### Finding a target longitudinal speed of sound among elemental crystals

Which of 15 elemental crystals has a longitudinal speed of sound of 3.581 km/s, within 0.100 km/s? The longitudinal speed of sound is calculated for one candidate at a time with PBEsol in Quantum ESPRESSO. Earlier calculations provide these values of the mean nearest-neighbour distance:

```
candidate      mean nearest-neighbour distance (Å)
Ca (fcc)                                      3.86
Ti (fcc)                                      2.87
Co (fcc)                                      2.45
Hf (hcp)                                      3.09
Ag (hcp)                                      2.86
Rh (R-3m)                                     2.67
Pd (hcp)                                      2.72
Hf (fcc)                                      3.13
Ta (bcc)                                      2.84
Ir (hcp)                                      2.71
Au (fcc)                                      2.88
V (bcc)                                       2.56
Ir (fcc)                                      2.71
Ge (P4_2/mnm)                                 2.46
Ni (hcp)                                      2.45
```

The choice is guided by earlier results for elemental crystals. In these, a larger mean nearest-neighbour distance mostly comes with a lower longitudinal speed of sound.

The first run is for V. Its longitudinal speed of sound is 6.096 km/s. This is too high. A crystal with a larger mean nearest-neighbour distance is next: Hf (fcc), with 3.13 Å. It gives 3.562 km/s. This crystal is the one sought. The search ends.